Using PBEsol in VASP, I searched for the strain along [1-100] under uniaxial stress at which the volume per atom of TaSiC2 (P6_3mc) equals 12.022 Å³, within a tolerance of 0.007 Å³. Runs are possible only at the following settings: -2.25, -1.5, -0.75 and 0 %.

I began at 0 %, which gave 12.172 Å³. With the result too high, I relied on the fact that stretching a crystal usually gives it more volume. That points towards -1.5 %, which gave 12.074 Å³. A linear estimate from the last two runs places the target at about -2.30 %. I ran the nearest available setting, -2.25 %, and obtained 12.026 Å³. As this is within the tolerance, no further runs were needed. The search took three runs in total.